A target mean nearest-neighbour distance of 2.746 Å for Ge7Te6Se (R3), within 0.002 Å, is approached by varying the biaxial strain in the (0001) plane, with each run computed using PBEsol in CP2K 2026.2. Calculations were restricted to -3.6, -2.4, -1.2 and 0 %.

At -1.2 %, a value of 2.774 Å is obtained. The value obtained so far was too high. Since stretching a crystal usually moves its atoms apart, the search was moved to -2.4 %, where 2.757 Å was obtained.

A linear estimate from the last two runs places the target near -3.2 %, so the closest available setting, -3.6 %, is used next and yields 2.745 Å. The tolerance is therefore satisfied, and the search was completed after three runs.